Using GPAW at the PBE level, I search for the biaxial strain in the (001) plane that brings the mean nearest-neighbour distance of CsCaF3 (cubic perovskite) to 2.4938 Å, with a tolerance of 0.0010 Å. I could only run calculations at 0, +1, +2 and +3 %, so the answer is restricted to these settings.

At 0 %, the first calculation yields 2.4807 Å.

At this point my result was too low. It is known that stretching a crystal usually moves its atoms apart, so the next setting I chose was +1 %, and it yielded 2.4867 Å.

The last two runs, joined by a straight line, put the target at roughly +2.2 %. At +2 %, the nearest available setting, I find 2.4931 Å.

The result agrees with 2.4938 Å within the tolerance, which concluded the search. In total I made three runs.